**Finding the biaxial strain in the (0001) plane that gives SrCu2As2 (P-3m1) a desired in-plane stress**

We next determine the biaxial strain in the (0001) plane that gives SrCu2As2 (P-3m1) an in-plane stress of 0.983 GPa, within 0.100 GPa, through a series of CHGNet 0.3.0 calculations in the chgnet package. Runs are available at -2.4, -1.2, +1.2 and +2.4 % and at no other settings.

At −1.2 %, the starting point, the result is −0.607 GPa. The value so far is too low. Since more stretching needs more tensile stress, the next run moved to +2.4 %, which gave 1.008 GPa. This is close enough to 0.983 GPa to satisfy the tolerance, and the search stops at this point. For exactly 0.983 GPa, interpolating between the runs gives a setting of about +2.34 %.